This memo describes a search for the pressure at which TaBiSe2S2 (P3m1) has a lattice parameter c of 12.0924 Å, within 0.0300 Å. Each run is a calculation with PBE+D3(BJ) in VASP 6.6.1. Only the settings 0, 1.5, 3 and 4.5 GPa can be used for the calculations.

At 3 GPa, the first calculation gives 12.2469 Å. The value so far is too high. Since pressure usually shortens the lattice parameters, the next run moves to 4.5 GPa, which gives 12.0991 Å. This is within the tolerance, so the search ends here after two runs.